## Finding the pressure that gives AlRu (CsCl type) a chosen shortest interatomic distance

The pressure is varied until the shortest interatomic distance of AlRu (CsCl type), calculated with PBE in the unnamed plane-wave code, lies within 0.002 Å of 2.607 Å. Calculations are available only at -2, -1, 0, 0.3, 0.7, 1.5, 3, 5, 7.5 and 10 GPa.

The first run, at 0 GPa, gives 2.602 Å.

-1 GPa comes next and gives 2.606 Å. It was chosen because the value so far is too low and pressure usually brings the atoms closer together.

This meets the target of 2.607 Å within the tolerance after two runs.